To find a crystal among 11 crystals of space group Cmm2 with a Young's modulus of 166 GPa (within 9 GPa), candidates were calculated one after another at the SevenNet-0 level using SevenNet.

The volume per atom of each candidate is known from earlier calculations and is listed in the following table.

<table>
<tr><th>candidate</th><th>volume per atom (Å³)</th></tr>
<tr><td>TaVRu2O8</td><td>11.15</td></tr>
<tr><td>Ga3InSb2As2</td><td>28.29</td></tr>
<tr><td>ZrTi2TaO8</td><td>11.76</td></tr>
<tr><td>TaVIr2O8</td><td>11.24</td></tr>
<tr><td>Mg3CdTe2S2</td><td>28.79</td></tr>
<tr><td>TiSiSn2O8</td><td>10.90</td></tr>
<tr><td>Hf2TaVO8</td><td>12.19</td></tr>
<tr><td>SiGeSn2O8</td><td>10.65</td></tr>
<tr><td>Si5GeSn2</td><td>23.89</td></tr>
<tr><td>Zr3HfNb2Zn6</td><td>18.13</td></tr>
<tr><td>Ti2IrRuO8</td><td>10.96</td></tr>
</table>

For crystals of space group Cmm2, earlier results indicate that the Young's modulus is mostly lower where the volume per atom is larger. We use this to guide the choice.

1. Calculated first, Ti2IrRuO8 has a Young's modulus of 178 GPa.
2. The value lies above the target, and the next candidate, Hf2TaVO8, has a larger volume per atom of 12.19 Å³. It yields 132 GPa.
3. On a linear estimate from the two most recent results, the target corresponds to a volume per atom near 11.28 Å³. The closest remaining candidate is TaVIr2O8, at 11.24 Å³. Its result is 162 GPa.

TaVIr2O8 reaches 162 GPa and thus meets the target, after a total of three runs.